Adjusting the pressure to reach a required density of Sn2SeS3 (Cm)

At which pressure does the density of Sn2SeS3 (Cm) come to 5.3 g/cm³, within 0.1 g/cm³? This was determined from PBE+D3(BJ) calculations in GPAW 26.7.0. Runs can only be performed at the following settings: 0, 1.5, 3 and 6 GPa.

At 0 GPa, a value of 4.9 g/cm³ is obtained.

The value so far is too low. Since pressure raises the density, the next run uses 3 GPa, which gives 5.3 g/cm³. The result is close enough to the target of 5.3 g/cm³, and two runs were needed in total.